**Finding a target mean nearest-neighbour distance for BaSr2Ru3O9 (Cmmm) by varying the biaxial strain in the (100) plane**

Here we search for the biaxial strain in the (100) plane that gives BaSr2Ru3O9 (Cmmm) a mean nearest-neighbour distance of 2.111 Å, with a tolerance of 0.003 Å, by running PBE calculations in VASP 6.6.1. Runs are available at -4.5, -3, -1.5 and 0 % and at no other settings.

Our starting point is −1.5 %, which gives 2.132 Å. Our current value is too high. Because stretching a crystal usually moves its atoms apart, the next run uses −4.5 %, and the result is 2.094 Å. From a linear estimate through the last two runs we get about −3.2 %, so we run at the nearest available setting, −3 %. It gives 2.112 Å. This is within the tolerance of the target, so the search ends here after three runs.